Finding the strain along [0001] under uniaxial stress for a set volume per atom in CdZnS2 (P3m1)

The task is to find the strain along [0001] under uniaxial stress that brings the volume per atom of CdZnS2 (P3m1) to 22.42 Å³, within 0.01 Å³. Each run uses SevenNet-l3i5+D3(BJ) in SevenNet 0.13.0. Only the settings -1, 0, +1 and +2 % are available for this search.

The search begins at 0 %, which yields 22.26 Å³.

The value so far is too low. Since stretching a crystal usually gives it more volume, the search moves to +2 %, which gives 22.42 Å³. This lies within the tolerance, so the search stops here.